At what strain along [010] under uniaxial stress does the volume per atom of TiNbW2O8 (Pmmm) reach 11.24 Å³, to within 0.01 Å³? This question is addressed here by calculations with r2SCAN in VASP 6.6.1. The set of settings at which calculations were possible is limited to 0, +1, +2 and +3 %.

The search begins at 0 %, where the value obtained is 11.18 Å³. The search has so far produced a value that is too low. As stretching a crystal usually gives it more volume, the next run is made at +2 %, which returns 11.31 Å³.

A linear estimate from the last two runs places the target near +0.9 %. The closest setting that can be used is +1 %, and there the value is 11.24 Å³. With this result inside the tolerance, the search is complete after three runs.